The goal is a crystal with a maximum zone-centre phonon frequency without LO shift of 216 cm⁻¹, within 20 cm⁻¹, from a pool of 15 crystals that contain barium. Calculations with PBEsol, run in SIESTA 5.4.2, check the candidates one by one.

Earlier calculations give the mean nearest-neighbour distance of each candidate, as listed below.

```
candidate	structure	mean nearest-neighbour distance (Å)
Ba2ZrTaO6	P4/mmm	2.2162
Ba2TaAsO6	Fm-3m	2.1907
BaRuO3	cubic perovskite	2.1608
Ba2TaBiO6	R-3	2.1676
BaSrTi2O6	Amm2	2.0759
Ba2SrO3	P-3m1	2.6765
Ba2Mg	I4/mcm	3.6518
BaScSiH	P-6m2	2.4944
BaNa2BrN	P4/mmm	2.6521
Ba2PBr	R-3m	3.2300
BaClF	P4/nmm	2.8080
BaSiBH	P3m1	1.7996
BaSnO3	cubic perovskite	2.2493
Ba2TiNbO6	P4/mmm	2.1682
BaSrTa2O6	Fm-3m	2.1910
```

Earlier results for crystals that contain barium show that those with a larger mean nearest-neighbour distance mostly have a lower maximum zone-centre phonon frequency without LO shift. This guides the choice of the next candidate.

First up is Ba2ZrTaO6, which gives 659 cm⁻¹.

The value is above the target, so the next choice is Ba2SrO3, with a larger mean nearest-neighbour distance of 2.6765 Å, and it gives 413 cm⁻¹.

A linear estimate from the last two results points to a mean nearest-neighbour distance near 3.0451 Å. The closest remaining candidate is Ba2PBr, with 3.2300 Å, and its result is 219 cm⁻¹.

The value lies within the tolerance, which makes this crystal the answer to the search.